## Candidates among films that contain aluminium for a chosen ionisation energy

This entry records a search among 16 films that contain aluminium for one with an ionisation energy of 6.00 eV, within 0.10 eV. Candidates are calculated one after another with SCAN, using VASP 6.6.1. The geometries come from an earlier relaxation with PBE. The band gap of each candidate, known from earlier calculations, is listed below.

```
candidate          crystal structure                    film  band gap (eV)
MgAl2N2(11-20)                  R-3m                   9.1 Å           0.99
VAlO4(100)                     I-4m2                   7.4 Å           1.54
Al2O3(0001)                     R-3c                   6.6 Å           5.63
Al2BAs3(11-20)                  P3m1                   7.7 Å           1.10
Al2AsP(11-20)                    R3m                   6.0 Å           0.55
ScAlN2(11-20)                   R-3m                   4.6 Å           0.42
Sc3AlN4(11-20)                  R-3m                   7.8 Å           0.57
Al4GaP5(11-20)                   R3m                   5.8 Å           0.67
Al2In3As4P(11-20)                R3m                   4.2 Å           1.99
AlGa2AsPN(010)                     –  7 Å, As at the surface           2.04
MgAlGaO4(11-20)                  R3m                   7.9 Å           2.84
Al2InAs3(11-20)                 P3m1                   8.3 Å           1.45
YAl3N4(100)                     C2/m                  19.8 Å           1.39
NaAlO2(010)                   Pna2_1                   7.1 Å           3.47
AlInSbAs(11-20)                  R3m                   6.6 Å           0.49
AlN(110)                 zinc blende                  10.9 Å           2.97
```

The choice is guided by earlier results for films that contain aluminium: in these, the ionisation energy is mostly higher where the band gap is larger. Starting with ScAlN2(11-20), the result is 3.75 eV. The result falls short of the target, so a crystal with a larger band gap is needed. AlN(110), with 2.97 eV, gives 5.81 eV. Drawing a straight line through the two latest results gives a band gap of about 3.21 eV. NaAlO2(010), with 3.47 eV, is the nearest of those remaining and gives 5.99 eV. This is the crystal being sought, so the search ends here.